The in-plane stress of WTeO6 (Cmmm) depends on the biaxial strain in the (100) plane. We look for the biaxial strain in the (100) plane at which it equals 3.1 GPa, within 0.8 GPa. All runs use PBEsol in GPAW. Only the settings -1.6, -0.8, +0.8 and +1.6 % are available for the calculations.

Step 1: run at -0.8 %. The value is -3.9 GPa. We have a value that is too low. It is known that more stretching needs more tensile stress. That points the search toward +0.8 %. With +0.8 % we obtain 3.6 GPa. This lies within the tolerance, so we are done.